# Finding the pressure at which TiAlBi2O6 (Fm-3m) reaches a target density

Using PBE in VASP, we searched for the pressure at which the density of TiAlBi2O6 (Fm-3m) equalled 8.743 g/cm³ within 0.020 g/cm³. Calculations were limited to the settings 0, 3, 6 and 9 GPa.

A first run was made at 0 GPa. It gave 8.354 g/cm³.
The result so far was too low. Since pressure raises the density, the next run used 6 GPa, which gave 8.615 g/cm³.
According to a straight line through the two latest points, the target lay near 8.9 GPa. A run at 9 GPa, as close to this as possible, gave 8.737 g/cm³.
This fell within the tolerance, so the search was complete after three runs.